This entry determines the biaxial strain in the (100) plane at which the minimum direct gap of Ba2ZrTiO6 (Amm2) reaches 3.10 eV, within 0.02 eV, using RPBE calculations in VASP. Structural relaxation preceded these calculations and was done with PBE. Calculations are available only at the following settings: -2, -1, 0, +1 and +2 %.

At 0 %, the starting point, the result is 3.20 eV. Since one run cannot show the direction, a second is made at +2 % after this high value. It returns 3.42 eV. On a straight line through the previous two results the target falls at about -0.9 %. Running at -1 %, the nearest setting, gives 3.10 eV. That result meets the target of 3.10 eV within the tolerance, so no further runs are needed.